Finding which of the films with (0001) faces that contain titanium reach a wanted work function

The question is which of 11 films with (0001) faces that contain titanium has a work function within 0.05 eV of 4.59 eV. Calculations with PBEsol in the unnamed code are made for one candidate after another. The table below lists the mean nearest-neighbour distance for each candidate. The values come from earlier calculations.

| candidate | crystal structure | film | mean nearest-neighbour distance (Å) |
|---|---|---|---|
| Ti20Al9Ga6(0001) | – | 11 Å, Ga at the surface | 2.7073 |
| Ti2O3(0001) | R-3c | 9.3 Å | 1.9250 |
| Ti20Al9Si6(0001) | – | 11 Å, Si at the surface | 2.6402 |
| TiFeO3(0001) | R-3 | 9.2 Å | 1.8912 |
| Ti3Mn3Sn2(0001) | – | 8 Å, Ti at the surface | 2.5266 |
| Ti3Ga(0001) | P6_3/mmc | 11.5 Å | 2.7417 |
| TiNiO3(0001) | R-3 | 4.5 Å | 1.8118 |
| Ti(0001) | hcp | 11.5 Å | 2.7448 |
| Ti4Al3(0001) | P6_3/m | 4.5 Å | 2.7422 |
| Ti20Al9In6(0001) | – | 11 Å, In at the surface | 2.7205 |
| TiNbSi4(0001) | – | 9 Å, Ti at the surface | 2.5592 |

Among films with (0001) faces that contain titanium, a larger mean nearest-neighbour distance mostly goes with a larger work function, as earlier results show. The search uses this to choose the next candidate.

1. Beginning with Ti20Al9Ga6(0001), the calculated work function is 4.33 eV.
2. A result that is too low calls for a larger mean nearest-neighbour distance. The candidate Ti(0001) has 2.7448 Å. It yields 4.56 eV.

This value is within the tolerance. The search thus ends after two runs with this crystal.